We search 15 crystals that contain cadmium for a density of 5.189 g/cm³, within 0.100 g/cm³, calculating one candidate at a time with LDA in VASP 6.6.1. For all candidates, the mean atomic mass is known in advance:

```
candidate      structure  mean atomic mass (u)
Rb2CaCdCl6        P4/mmm                    54
ZnCd3Te4              Cm                   114
RbLuCd6             C2/m                   117
Cs2Cd2Sb2SeS5         Cm                    81
V4BeCdO8           F-43m                    32
Zn2Cd4Te4SeS          C2                   100
Cd4TeSe3              Cm                   102
ZnCd               Fd-3m                    89
Lu2CdS4           spinel                    84
BaCdPF            P4/nmm                    75
Zn5CdTe3Se3           Cm                    88
Al2CdSe4          spinel                    69
CdSe              P3_221                    96
Zn2CdTe3            P3m1                   104
CdPbS2               R3m                    96
```

Earlier results for crystals that contain cadmium show that those with a higher mean atomic mass mostly have a higher density. This trend guides the choice of candidates.

We start with Zn2Cd4Te4SeS, which gives 5.857 g/cm³. The value is too high, so we turn to Zn5CdTe3Se3, whose mean atomic mass is lower at 88 u. Its result is 5.800 g/cm³. This is too high, so a crystal with a lower mean atomic mass is next: BaCdPF, with a mean atomic mass of 75 u. It gives 5.973 g/cm³. BaCdPF does not follow the expected trend: its result moved away from the target. Other factors besides the mean atomic mass matter, and further candidates are calculated. Being above the target, this calls for a lower mean atomic mass. Rb2CaCdCl6, at 54 u, gives 3.251 g/cm³. A linear estimate from the last two results places the target near a mean atomic mass of 69 u. The closest remaining candidate is Al2CdSe4, at 69 u, with 5.173 g/cm³. The crystal matches the target value 5.189 g/cm³ within the tolerance, which ends the search.